## Pressure needed for a chosen lattice parameter a in Ba2NbBiO6 (P4/mmm)

We look for the pressure at which Ba2NbBiO6 (P4/mmm) has a lattice parameter a of 4.2487 Å, within 0.0030 Å. The runs use PET-OMAD-S in UPET. The available settings are 0, 2, 4 and 6 GPa. No other settings can be run.

First run: 0 GPa, giving 4.2702 Å.

The current value is too high, and pressure usually shortens the lattice parameters. We therefore try 2 GPa and get 4.2485 Å. This lies within the tolerance of the target. The search took two runs.